Finding the pressure that gives MgSn5O6 (P4mm) a chosen change in volume per atom

We want the pressure that brings the change in volume per atom of MgSn5O6 (P4mm) to −5.62 %, to within 0.40 %. Calculations with rev-vdW-DF2 in VASP are used to find it. The workflow can run calculations only at 1.5, 3, 4.5 and 6 GPa.

Our first setting is 4.5 GPa. The result is −11.70 %.
The result lies below the target. A second run at 1.5 GPa is needed to find the direction, and it gives −5.51 %.
With that, the target is reached within the tolerance and the workflow stops.
Exactly −5.62 % would correspond to about 1.55 GPa, interpolated between the runs.